Which of 10 crystals of two elements has a Debye temperature of 129.5 K, within 10.0 K? The Debye temperature is calculated with PET-OMAD-S in UPET, one candidate at a time. Earlier calculations give the volume per atom for each candidate, as listed below.

```
candidate             volume per atom (Å³)
AlNi (P4/mmm)                       11.735
TaMo3 (Fm-3m)                       15.803
In3Os (P4_2/mnm)                    22.248
BaHg (CsCl type)                    34.349
LiPb (CsCl type)                    21.601
GeS (R3m)                           19.494
Ca2Ge (antifluorite)                29.979
CdO (wurtzite)                      16.180
LiI (wurtzite)                      31.769
Zr6C5 (C2/m)                        13.993
```

Previous results for crystals of two elements suggest a link: a larger volume per atom mostly comes with a lower Debye temperature. The choice of candidates follows this. GeS is calculated first. The result is 325.6 K. Too high. The search moves to a larger volume per atom and takes Ca2Ge (29.979 Å³). Its result is 270.5 K. The result is above the target. A crystal with a larger volume per atom is next, BaHg at 34.349 Å³, and it gives 133.8 K. This crystal is the one that was looked for, and the search ends after three runs.